# Selection of a crystal from crystals of four elements by its formation energy

We screen 11 crystals of four elements for a formation energy of -1.3439 eV/atom, allowing 0.0500 eV/atom, with sequential PBEsol calculations in VASP. For each candidate, the mean nearest-neighbour distance is known from earlier calculations, as the following table shows.

```
candidate           mean nearest-neighbour distance (Å)
Ti2TaWN4 (P3m1)                                  2.1372
MnFePb2O6 (P4/mmm)                               2.0671
AlGa3As2P2 (P-4m2)                               2.3992
Ba3Fe2SO5 (P4/mmm)                               2.2781
W3MoSi7Ge (Cm)                                   2.5903
Al3Ga3Sb2P4 (Cm)                                 2.4037
ZnCd2HgS4 (P3m1)                                 2.4508
Hg2Sn2Te3Se (C2/m)                               2.9768
AlGa4InP6 (Cm)                                   2.3661
CuAg2AsSe4 (Ama2)                                2.4158
Mn3GaCo3Pb (P4mm)                                2.4970
```

For crystals of four elements, a larger mean nearest-neighbour distance mostly goes with a higher formation energy in earlier results. We use this trend to choose the next candidate. For ZnCd2HgS4, the first candidate, the calculation gives -0.5302 eV/atom. This is too high, so we turn to a crystal with a smaller mean nearest-neighbour distance: Ti2TaWN4, with a mean nearest-neighbour distance of 2.1372 Å, gives -1.3174 eV/atom. With this result inside the tolerance, the search identifies this crystal and concludes after two runs.